# Adjusting strain along a shortest lattice vector under uniaxial stress to reach a chosen ionisation energy in GeSe (single layer)

Goal: an ionisation energy of 4.400 eV (tolerance 0.009 eV) for GeSe (single layer), by adjusting the strain along a shortest lattice vector under uniaxial stress. Method: HSE06 in VASP. The crystal structures were relaxed beforehand with PBEsol. I can only run calculations at the following settings: 0, +0.75, +1.5 and +3 %.

The first run, at +0.75 %, gave 4.476 eV. The value is above the target. To find the direction, I tried +1.5 %, which gave 4.545 eV.

The linear estimate from the two latest runs is −0.08 %. Taking the nearest setting, 0 %, I obtained 4.406 eV. The result lies within the tolerance of the target, so no further runs are needed.

Below I list the complete set of runs described so far, ordered as they were made.

| strain (%) | ionisation energy (eV) |
|---|---|
| 0.75 | 4.476 |
| 1.5 | 4.545 |
| 0 | 4.406 |